## Finding a chosen mean nearest-neighbour distance among crystals of space group Fm-3m that contain oxygen

Here we look for a crystal among 9 crystals of space group Fm-3m that contain oxygen with a mean nearest-neighbour distance of 2.193 Å, within 0.005 Å, calculating the mean nearest-neighbour distance with PBEsol in Quantum ESPRESSO 7.5 candidate by candidate. Below is the mean atomic mass of each candidate, known beforehand.

```
candidate  mean atomic mass (u)
Ca2TiSiO6                    25
Ca2ZrSnO6                    39
BaSrTi2O6                    42
Ca2ScTaO6                    40
Ba2YNbO6                     55
Ba2ScTiO6                    46
BaSrTa2O6                    68
Ba2NaBrO6                    47
Na6AgAuO2                    47
```

For crystals of space group Fm-3m that contain oxygen, earlier results point to a simple pattern: the mean atomic mass and the mean nearest-neighbour distance tend to rise together. A higher mean atomic mass mostly means a larger mean nearest-neighbour distance, and the choice follows from that.

Starting with Na6AgAuO2, the calculation gives 2.477 Å.

Too high. Moving to a lower mean atomic mass, the next choice is Ca2TiSiO6 (25 u), which yields 1.960 Å.

From a straight line through the last two points, the target corresponds to a mean atomic mass of roughly 35 u. Among the remaining crystals, Ca2ZrSnO6 with 39 u comes closest. It gives 2.190 Å.

That matches 2.193 Å within the tolerance, so this crystal is the one sought, found after three runs.